Searching crystals of two elements for a specified mean nearest-neighbour distance

The aim is to identify, among 13 crystals of two elements, a crystal whose mean nearest-neighbour distance is 1.9066 Å within 0.0500 Å. Candidates are calculated sequentially with PW91, using VASP 6.6.1. Known values of the mean atomic mass are available for all candidates and are given in the following table.

```
candidate           mean atomic mass (u)
GaF3 (R-3c)                        31.68
Si3Sn (Fmm2)                       50.74
PtIr (P4/mmm)                     193.65
Zr3Sn (Fm-3m)                      98.10
Ti3Au (Cu3Au type)                 85.14
RhGe (CsCl type)                   87.77
HfPt (CsCl type)                  186.79
LaB2 (I4/mmm)                      53.51
Si3Ge (P3m1)                       39.22
IrMo (WC type)                    144.09
TaN (wurtzite)                     97.48
PbTe (rock salt)                  167.40
GeSn (zinc blende)                 95.67
```

Among crystals of two elements, a higher mean atomic mass has in earlier results mostly gone with a larger mean nearest-neighbour distance, and the choice is made accordingly.

The first calculation, for TaN, gives 1.9815 Å.

As the result lies above the target, RhGe is chosen next for its lower mean atomic mass of 87.77 u. It yields 2.6706 Å.

For RhGe, the result departs from the target instead of approaching it. This indicates that the mean atomic mass does not account for everything. The search continues nonetheless. Since the value exceeds the target, the search moves to a lower mean atomic mass and takes GaF3 (31.68 u). Its result is 1.9211 Å.

This meets the target within the tolerance, and the crystal sought is thus identified.